One of 13 crystals of space group P4/mmm is to be identified whose Young's modulus comes to 90 GPa, within 6 GPa. The candidates are calculated in turn with MACE-MPA-0 in MACE 0.3.16.

From earlier calculations, the mean nearest-neighbour distance of the candidates is as follows.

| candidate | mean nearest-neighbour distance (Å) |
|---|---|
| Ba2MoGeO6 | 2.1570 |
| ZrZn2In | 2.9562 |
| Al6Ni5Rh | 2.5082 |
| La2Al8Ni | 2.8113 |
| Fe6CoNi | 2.4781 |
| Ba2NbCoO6 | 2.1722 |
| Mn5CdS | 2.4207 |
| GaAuTeSe | 2.8468 |
| Ti6ZnAlC2 | 2.2377 |
| LaPbB12 | 1.8898 |
| BaSr2Ge3O9 | 2.0962 |
| Sc6ZnInC2 | 2.4361 |
| MgZr2As3Cl | 2.6733 |

The selection relies on a trend found earlier for crystals of space group P4/mmm: a larger mean nearest-neighbour distance mostly accompanies a lower Young's modulus. Starting with Ba2MoGeO6, one obtains 187 GPa. Since the value is too high, the search moves to a larger mean nearest-neighbour distance and takes MgZr2As3Cl (2.6733 Å), which yields 88 GPa. The crystal thus meets the target of 90 GPa, and no further candidate is examined.